Crystals that contain chlorine: crystal with a given maximum zone-centre phonon frequency without LO shift

Question: which of the 8 crystals that contain chlorine has a maximum zone-centre phonon frequency without LO shift of 370 cm⁻¹, within 9 cm⁻¹? The maximum zone-centre phonon frequency without LO shift is calculated with r2SCAN in the unnamed code, one candidate at a time. Values of mean nearest-neighbour distance from earlier calculations are as follows.

```
candidate   structure  mean nearest-neighbour distance (Å)
Cs2LiYCl6       Fm-3m                               2.8340
AgCl        rock salt                               2.7725
Li2BrCl          P3m1                               2.4052
Tl2ICl         P4/mmm                               3.3987
KNa2Cl3          Immm                               2.8282
KAg2Cl3          Immm                               2.7566
Cs2PtCl6        Fm-3m                               2.6339
Cs2LiLaCl6      Fm-3m                               2.8500
```

Earlier results for crystals that contain chlorine show that those with a larger mean nearest-neighbour distance mostly have a lower maximum zone-centre phonon frequency without LO shift. This guides the choice among the candidates. The first candidate is KAg2Cl3. Its maximum zone-centre phonon frequency without LO shift: 223 cm⁻¹. Too low. Next candidate, smaller in mean nearest-neighbour distance: Li2BrCl (2.4052 Å), with 371 cm⁻¹. This meets the target of 370 cm⁻¹, so the search ends with this crystal.